### Searching among crystals of four elements for a crystal with a prescribed mean nearest-neighbour distance

We search 14 crystals of four elements for a crystal with a mean nearest-neighbour distance of 2.145 Å, accepting deviations up to 0.040 Å. Each candidate is calculated separately with PBE in SIESTA. For every candidate the mean atomic mass is known in advance, and it is given in the table below.

```
candidate,structure,mean atomic mass (u)
Ca2NbFeO6,P4/mmm,32.5
BaSrBi2Sb2,Cm,147.7
Cs2YInBr6,Fm-3m,94.9
TiCdSb2S6,R3,59.6
TiNbCrN3,Imm2,39.1
YGa2B3N6,P3m1,28.7
Ba2TaSnO6,Fm-3m,67.0
AlIn3Ni2Cu2,I4mm,77.0
CaSnBi2O6,R-3,67.3
Ba2LaTaO6,C2/m,69.1
La3ScSi4Ge4,C222,72.0
Sn3TeSeS,Cm,99.1
Sr2HfTiO6,P4/mcc,49.8
Sr2TiMoO6,I4/m,41.5
```

Since earlier results for crystals of four elements show a larger mean nearest-neighbour distance mostly accompanying a higher mean atomic mass, this relation serves as a guide in the search. We begin with AlIn3Ni2Cu2, and the calculation gives 2.651 Å. The result is above the target, so we continue with Sr2TiMoO6, a candidate with a lower mean atomic mass (41.5 u), and obtain 2.145 Å. This lies within the tolerance around the target of 2.145 Å, so this crystal is the one sought, found after two runs.